The task here is to find the biaxial strain in the (010) plane at which the mean nearest-neighbour distance of HfAl2PbO6 (Imm2) comes to 1.9603 Å, within 0.0010 Å. We answer it by calculation with MACE-MPA-0 in MACE. For this question the available settings are -3, -2, -1 and 0 %, and the answer must be drawn from among them.

At 0 %, the starting point, the result is 1.9827 Å.

The value so far is too high. Since stretching a crystal usually moves its atoms apart, the next setting lies on the side that corrects this, and it is −2 %. It gives 1.9669 Å.

A straight line through the last two runs reaches the target at about −2.8 %. The nearest setting available is −3 %, which gives 1.9597 Å.

The result meets the target of 1.9603 Å within the tolerance, which ends the search after three runs.